**A crystal with the wanted band gap among crystals of space group P3**

Among 11 crystals of space group P3, I'm looking for one whose band gap comes to 2.91 eV, within 0.10 eV. Method: PBEsol in Quantum ESPRESSO, one candidate per run.

From earlier calculations, the volume per atom of each candidate is already known:

| candidate | volume per atom (Å³) |
|---|---|
| Na6SO5 | 14.0 |
| Na2PClO8 | 25.8 |
| Ta2WN3 | 11.0 |
| Na4TeSeO6 | 14.8 |
| Ta2NbN3 | 11.2 |
| TaNbVN3 | 10.6 |
| CsRbNa2Be2F8 | 17.1 |
| Na3S2O | 19.1 |
| Al5GaAsPN4 | 13.7 |
| Ta2MoN3 | 11.0 |
| HfTi2GeO8 | 24.4 |

Earlier results for crystals of space group P3 show that those with a larger volume per atom mostly have a larger band gap as well. That guides which candidate to try. First candidate: Al5GaAsPN4. Its band gap comes out at 0.55 eV. The result is below the target, so the next candidate should have a larger volume per atom. Na3S2O has 19.1 Å³ and comes out at 1.05 eV. That's too low, so next is a crystal with a larger volume per atom: HfTi2GeO8, at 24.4 Å³. It gives 3.60 eV. Nothing found after three runs. The goal was 2.91 eV, and the results point to a volume per atom somewhere between 19.1 Å³ and 24.4 Å³. No candidate left to try sits in that range. The nearest value came from HfTi2GeO8, with 3.60 eV.